## Finding the biaxial strain in the (10-10) plane that gives TiS (NiAs type) a set density

The task was to find the biaxial strain in the (10-10) plane that brought the density of TiS (NiAs type) to 4.575 g/cm³, within 0.005 g/cm³. Calculations were done with r2SCAN+rVV10 in VASP 6.6.1. Only the settings -2.4, -1.6, -0.8 and 0 % were accessible to the calculations.

The search began at 0 %, with a result of 4.501 g/cm³.

-1.6 % came next and gave 4.574 g/cm³. It was chosen because the value had been too low and stretching a crystal usually lowers its density.

This was within the tolerance, and the search ended after two runs.